### Finding the pressure that gives InI (Cmcm) a chosen minimum direct gap

The question is which pressure gives InI (Cmcm) a minimum direct gap of 1.397 eV, with a tolerance of 0.040 eV. Runs with mBJ in VASP 6.6.1 settle it. All structures enter these calculations after a prior relaxation with r2SCAN. The setting must come from the list 0, 1.5, 3 and 6 GPa, as these are the only values at which a run is possible.

We begin at 6 GPa and obtain 0.911 eV.
With the first run at the outermost setting and its value too low, all remaining settings lie on a single side. The calculation therefore continues with 1.5 GPa, which yields 1.382 eV.
The value falls within the tolerance, which concludes the search.